## Finding the pressure that gives CoSn (P6/mmm) a chosen lattice parameter a

We want to find the pressure at which CoSn (P6/mmm) has a lattice parameter a of 5.1448 Å, give or take 0.0200 Å. To get there we run optB88-vdW calculations in VASP. Keep in mind that runs are possible only at 0, 5, 10 and 20 GPa, and at no other setting.

First we try 0 GPa. The result is 5.2985 Å. The value so far is too high. We know that pressure usually shortens the lattice parameters, so the next setting should be on the side this points to. That is 5 GPa, and it gives 5.2354 Å. The linear estimate from the last two runs is about 12.2 GPa. We take 10 GPa, the nearest setting we have, which gives 5.1820 Å. We keep going in the same direction, to 20 GPa, since the last step didn't reach the target. The result is 5.0947 Å. No setting hits the target here. The neighbours 10 GPa and 20 GPa bracket 5.1448 Å, yet both miss by more than the tolerance. The nearest result comes from 10 GPa, at 5.1820 Å, and a straight line between the two puts the crossing near 14.3 GPa.